Target: a mean nearest-neighbour distance of 1.733 Å for SiO2 (rutile), within 0.001 Å. The thickness of a film with (100) faces is varied. Runs use r2SCAN in the unnamed code. Runs are available only at 6.4, 8.5, 10.6 and 12.7 Å.

At 12.7 Å, the first run gives 1.737 Å. Since the first value was too high and came from an end setting, the search can only move one way. It moves to 10.6 Å, which gives 1.733 Å. This is within the tolerance. The search ends.